## Search of crystals that contain tungsten for a given density of states near the Fermi level

Goal: among 11 crystals that contain tungsten, find one with a density of states near the Fermi level of 0.44 states/eV per atom, within 0.03 states/eV per atom. Density of states near the Fermi level is calculated one candidate at a time with PBEsol in Elk 10.4.9. The crystal structures used here had been relaxed with r2SCAN.

Mean atomic mass is already known for all candidates:

| candidate | structure | mean atomic mass (u) |
|---|---|---|
| WAs | I4_1md | 129.4 |
| Nb2WCN2 | Pm | 68.3 |
| HfNbW2Si4 | Pmm2 | 93.9 |
| TaW | Cmmm | 182.4 |
| NbW2 | cubic Laves | 153.5 |
| Nb3W2 | Fmmm | 129.3 |
| ZrWN2 | R-3m | 75.8 |
| WP | NiAs type | 107.4 |
| WP2 | C2/m | 81.9 |
| Rh2WMo | P4/mmm | 121.4 |
| TaCo6W | P4/mmm | 89.8 |

Guide for the selection: in earlier results for crystals that contain tungsten, mean atomic masses and densities of states near the Fermi level mostly rise together.

1. Run 1, NbW2: 1.15 states/eV per atom.
2. Result too high. Next candidate Nb2WCN2, mean atomic mass 68.3 u, lower than before. Result 0.19 states/eV per atom.
3. The last two points, joined by a straight line, reach the target at mean atomic mass ≈ 90.5 u. Next TaCo6W (89.8 u): 0.95 states/eV per atom.
4. Line through the last two results: mean atomic mass ≈ 75.4 u. Nearest candidate left is ZrWN2 at 75.8 u. It gives 0.46 states/eV per atom.

Match found after four runs: this is the crystal that was sought.